Let's search 8 crystals of three elements for one whose minimum optical phonon frequency comes to 62 cm⁻¹, within 4 cm⁻¹, calculating one candidate at a time with PET-OMAD-S in UPET 0.3.1. We can write down the volume per atom for each candidate, since earlier calculations already give it:

```
candidate,structure,volume per atom (Å³)
ZnHgSe2,Pmn2_1,25.31
InAuGe,half-Heusler,21.82
InBN2,R3m,10.46
PdPtS2,Pmm2,18.34
HfInCu2,Heusler,15.76
Al4As3P,P-43m,22.25
TiVRe,Imma,15.08
In2PBr,Pmn2_1,26.40
```

We can lean on earlier results here. For crystals of three elements, a larger volume per atom mostly comes with a lower minimum optical phonon frequency. The first candidate is PdPtS2, and it gives 36 cm⁻¹. Below the target. Next is TiVRe, whose volume per atom is smaller at 15.08 Å³, giving 135 cm⁻¹. Taking a straight line through the last two results, the target lands at a volume per atom near 17.48 Å³, so we try HfInCu2, at 15.76 Å³, and get 134 cm⁻¹. Between 15.76 Å³ and 18.34 Å³: that's the volume per atom the wanted crystal should have, judging by the results and the rule we followed. Unfortunately, none of the untried candidates has a volume per atom in that interval, so there's nothing left to pick. Of the three runs we made, the one that got nearest was for PdPtS2, at 36 cm⁻¹.